Calculations with PBEsol in VASP, done one candidate at a time, are used to find which of 10 crystals of space group P-6m2 that contain antimony has a Debye temperature of 241.6 K within 6.0 K.

Below, the mean nearest-neighbour distance of each candidate is given as found in earlier calculations.

| candidate | mean nearest-neighbour distance (Å) |
|---|---|
| LaPtSb | 2.862 |
| Na3Li3Sb2 | 2.923 |
| Sn2SbBr | 3.097 |
| Li2Be2SbAs | 2.487 |
| Na2Be2SbAs | 2.591 |
| Sr2NiCuSb2 | 2.805 |
| BaLiSb | 3.039 |
| CsZnSb | 3.064 |
| Na6BiSb | 3.121 |
| K2Be2SbAs | 2.708 |

Earlier results for crystals of space group P-6m2 that contain antimony show that those with a larger mean nearest-neighbour distance mostly have a lower Debye temperature. This guides the choice among the candidates. The first candidate is K2Be2SbAs, with a Debye temperature of 324.9 K. Too high a value calls for a larger mean nearest-neighbour distance. The candidate Na3Li3Sb2, with 2.923 Å, is calculated next and gives 243.0 K. The search ends here, since this crystal meets the target of 241.6 K.